Target: a density of 6.48 g/cm³ for TaPtSnS6 (P3m1), within 0.02 g/cm³. Setting varied: pressure. Method: vdW-DF-cx in SIESTA. Keep in mind that the calculations are available at 0, 1, 2 and 3 GPa and at no other settings.

Run 1 is at 0 GPa and yields 6.31 g/cm³. The current value is too low, and pressure raises the density. This points to 2 GPa as the next setting. The run gives 6.62 g/cm³. A straight line through the last two runs reaches the target at about 1.1 GPa. The nearest available setting is 1 GPa, which gives 6.48 g/cm³. The target is met at 1 GPa, with 6.48 g/cm³.